# Finding the biaxial strain in the (001) plane that gives AlGaPN (Cm) a set minimum direct gap

At which biaxial strain in the (001) plane does the minimum direct gap of AlGaPN (Cm) reach 0.569 eV, within 0.010 eV? SCAN calculations in VASP 6.6.1 answer this. Before the property calculations, each structure was relaxed with r2SCAN. The available settings are -1.6, -0.8, 0, +0.8 and +1.6 %, and no others.

The run at 0 % comes first and returns 0.457 eV. The value is too low, and with only one run the direction is open, so a second run is made at +1.6 %. Result: 0.566 eV. The result is close enough to 0.569 eV, and the search ends here.